This section searches 9 crystals with the rock-salt structure for one with a band gap of 3.25 eV. A deviation of 0.20 eV is allowed. Each candidate is calculated separately with AM05 in Elk 10.4.9. The atomic positions and cells were relaxed with r2SCAN beforehand. The table below shows the known mean atomic mass of each candidate.

| candidate | mean atomic mass (u) |
|---|---|
| CaO | 28.0 |
| MgO | 20.2 |
| HfB | 94.7 |
| TaC | 96.5 |
| HfC | 95.3 |
| HfN | 96.2 |
| LiF | 13.0 |
| ZrN | 52.6 |
| PbTe | 167.4 |

Earlier results for crystals with the rock-salt structure show a trend. Those with a higher mean atomic mass mostly have a smaller band gap. We use this to guide the choice.

The first candidate is HfN. Its band gap comes out as 0.00 eV. The result falls short of the target. The next crystal needs a lower mean atomic mass. ZrN fits this with 52.6 u. Its result is 0.00 eV. This is too low. The next choice is LiF, which has a lower mean atomic mass of 13.0 u. Its result is 9.32 eV. A linear estimate from the last two results gives a mean atomic mass of about 38.8 u. The closest remaining candidate is CaO, at 28.0 u. Its result is 3.60 eV. After four runs, no matching crystal was found. The search rule and the earlier results set the expected mean atomic mass between 28.0 u and 52.6 u. However, no untried candidate has a mean atomic mass in this interval. The nearest result belongs to CaO, with a value of 3.60 eV.